I want the biaxial strain in the (100) plane at which Al4W (I4/m) has a mean nearest-neighbour distance of 2.671 Å, to within 0.001 Å. The runs are SevenNet-0 calculations in SevenNet. Runs are possible at -2.4, -1.2, 0, +1.2 and +2.4 % only, so I have to work with those points.

At +1.2 % the first run gives 2.666 Å. Stretching a crystal usually moves its atoms apart. With the current value too low, that points me to +2.4 %, and the run there gives 2.670 Å. The result matches the target of 2.671 Å closely enough, so I end the search.